Target: a volume per atom of 12.417 Å³ for Mn2Fe2Ni3Pd (Pmmm), with a tolerance of 0.008 Å³. The setting to vary is the strain along [010] under uniaxial stress, and the calculations use MACE-MPA-0 in MACE. Only the settings -1.5, -0.75, 0, +0.75 and +1.5 % are available, so the search is limited to these values.

The first run, at 0 %, gives 12.375 Å³.

The current value is too low. From physics, stretching a crystal usually gives it more volume. That points us to +0.75 %, and the run gives 12.416 Å³.

This is within the tolerance, so the search ends here.